The aim is to find the biaxial strain in the (10-10) plane at which the band gap of Mg3ZnO4 (R-3m) reaches 3.32 eV, within 0.01 eV. This is determined by a series of PBEsol calculations in VASP 6.6.1. Calculations are available only at the following settings: -2.25, -1.5, -0.75 and 0 %.

The first run, at -1.5 %, gives 3.37 eV. The result lies above the target. To establish which way to proceed, the calculation is repeated at -2.25 %, with the result 3.43 eV. The last two results, joined by a straight line, point to about -0.87 %. Calculation at the nearest available setting, -0.75 %, returns 3.32 eV. The target of 3.32 eV is thereby met within the tolerance, and the search stops here.